**Finding the pressure that gives Ti9Nb (P-6m2) a chosen mean nearest-neighbour distance**

We look for the pressure at which the mean nearest-neighbour distance of Ti9Nb (P-6m2) reaches 2.752 Å within 0.006 Å, and answer this with r2SCAN calculations in VASP. Only the settings 0, 5, 10 and 20 GPa are open to calculation.

Our first run uses 0 GPa and returns 2.867 Å. The current result is too high. It is known that pressure usually brings the atoms closer together. The search accordingly steps to 10 GPa, where the value becomes 2.801 Å. A straight line through the last two runs reaches the target at about 17.4 GPa. The nearest available setting is 20 GPa, and it gives 2.748 Å. This is close enough to the target of 2.752 Å, which ends the search after three runs.